A crystal with the wanted band gap, picked from crystals of four elements

Looking for a band gap of 1.699 eV within 0.200 eV among 13 crystals of four elements, calculating one candidate at a time with HSEsol in VASP. Before these calculations, all structures had been relaxed with r2SCAN. Here is the mean atomic mass for every candidate, known before the search:

| candidate | structure | mean atomic mass (u) |
|---|---|---|
| SrSn2PbSe6 | Imm2 | 100.6 |
| ZrAl2PbO6 | P4/mmm | 44.8 |
| B5SbAs2P2 | R3m | 38.8 |
| Al2Ga3InP6 | P3m1 | 47.0 |
| Ba2SrHf3O9 | Cmmm | 69.4 |
| Rb2KAsF6 | Fm-3m | 39.9 |
| MgZn3Se2S2 | P3m1 | 55.3 |
| GaIn2B3Sb6 | P3m1 | 88.5 |
| CuAg3P4Se4 | Pm | 68.9 |
| Cd6Te2Se3S | P3m1 | 99.9 |
| Rb2CuSbCl6 | Fm-3m | 56.9 |
| KTiTlF6 | P3m1 | 45.0 |
| LaZnAuBi2 | P3m1 | 163.8 |

Among crystals of four elements, a higher mean atomic mass mostly goes with a smaller band gap in earlier results. We use that to guide the choice. Rb2KAsF6 goes first and gives 5.861 eV. Since the value exceeds the target, the next candidate is Cd6Te2Se3S, whose mean atomic mass is higher at 99.9 u. Its result is 0.801 eV. Going by a linear estimate, the target sits at a mean atomic mass of about 89.3 u. We ran GaIn2B3Sb6 (88.5 u), the closest left, and got 0.000 eV. Not what the rule of thumb predicted: GaIn2B3Sb6 is further off. Mean atomic mass isn't everything here. On to the next. Since the value is below the target, we try Rb2CuSbCl6, with a lower mean atomic mass of 56.9 u. This gives 1.573 eV. This one fits 1.699 eV within the tolerance, so the search ends here after four runs.